Search over the biaxial strain in the (001) plane for a target isotopically pure lattice thermal conductivity at 300 K of TiCoSb (half-Heusler)

Calculations with PBEsol in VASP are used to find the biaxial strain in the (001) plane at which TiCoSb (half-Heusler) has an isotopically pure lattice thermal conductivity at 300 K of 27.5 W/(m K), to within 0.4 W/(m K). No settings other than -1.2, 0, +1.2 and +2.4 % were considered in the runs.

The search is started at 0 %, which gives 25.1 W/(m K). The value falls short of the target, but the direction of change cannot be told from a single run. A further run at +1.2 % gives 22.5 W/(m K). The target is estimated at about −1.1 % by a straight line through the last two points. A run at −1.2 %, the nearest available setting, gives 27.3 W/(m K). This is within the tolerance, and the search is ended.

The runs are summarised in the following table, in the order in which they were carried out.

| strain (%) | lattice thermal conductivity at 300 K, single isotopes (W/(m K)) |
|---|---|
| 0 | 25.1 |
| 1.2 | 22.5 |
| −1.2 | 27.3 |